### Share of Zn replaced by Ag as a control on the lattice parameter c of ZnPt (P4/mmm)

The task is to find the share of Zn replaced by Ag at which the lattice parameter c of ZnPt (P4/mmm) reaches 3.48 Å, within 0.04 Å, using PBEsol calculations in the unnamed plane-wave code. Runs are possible at 0, 25, 50, 75 and 100 % only, so the answer has to be one of these settings.

At 25 %, the first run yields 3.62 Å. A second run at 0 % is needed, because the value is too high and one point alone does not show the direction. It gives 3.46 Å.

The run at 0 % gives 3.46 Å, which meets the target of 3.48 Å, after two runs in all. For exactly 3.48 Å, interpolation between the runs gives about 3.1 %.